Among 11 indium-doped crystals, one with a change in volume per atom of 3.47 % to within 0.10 % is sought. Each candidate in turn is calculated with PBEsol in the unnamed code.

Earlier calculations give the distance to the site's neighbours of each candidate, as listed below.

| candidate | crystal structure | defect | mean distance to neighbours (Å) |
|---|---|---|---|
| Si5Sn3 | Amm2 | In-doped, cell of 32 atoms | 2.64 |
| NiPt3Si3Ge | Pm | In-doped, cell of 32 atoms | 2.72 |
| BaCaW2O8 | I-4 | In-doped, cell of 48 atoms | 2.55 |
| Sn2Pb4Te5Se | P3m1 | In-doped, cell of 36 atoms | 3.08 |
| Si3Ge4 | Imm2 | In-doped, cell of 28 atoms | 2.58 |
| Co | fcc | In-doped, cell of 27 atoms | 2.56 |
| PtIrSi2 | P2_1/m | In-doped, cell of 32 atoms | 2.65 |
| SiGe9 | R3m | In-doped, cell of 40 atoms | 2.57 |
| La3Co4Sn13 | Pm-3n | In-doped, cell of 40 atoms | 3.26 |
| SiC | zinc blende | In-doped, cell of 54 atoms | 2.12 |
| Ca2CuO3 | Immm | In-doped, cell of 30 atoms | 2.05 |

Since earlier results for indium-doped crystals mostly pair a larger distance to the site's neighbours with a smaller change in volume per atom, the candidates are chosen accordingly.

The search starts with In-doped La3Co4Sn13, which gives -0.02 %. The result is too low. The next candidate therefore has a smaller distance to the site's neighbours: In-doped SiC, at 2.12 Å, which gives 1.80 %. To raise the value, a crystal with a smaller distance to the site's neighbours is needed. In-doped Ca2CuO3, with 2.05 Å, gives 3.40 %. The value matches 3.47 % within the tolerance, so this is the crystal sought.